**Finding the biaxial strain in the (001) plane that gives AgAuHg2 (Pmm2) a wanted mean nearest-neighbour distance**

We want to find the biaxial strain in the (001) plane at which AgAuHg2 (Pmm2) attains a mean nearest-neighbour distance of 2.9090 Å, to within 0.0020 Å. This is done with a series of calculations using PBEsol in SIESTA 5.4.2. The calculations, however, can only be carried out at -2.25, -1.5, -0.75 and 0 %, and at no other settings.

The search opens with a run at 0 %, and the result is 2.9452 Å.

The result up to this point is too high. It is known that stretching a crystal usually moves its atoms apart, so the setting has to be shifted accordingly, and with −0.75 % the calculation gives 2.9340 Å.

A linear estimate from the last two runs places the target at roughly −2.42 %, so the next run is at the nearest available setting, −2.25 %. It gives 2.9077 Å.

Since this is within the tolerance, no further runs are needed, and the search ends after three runs.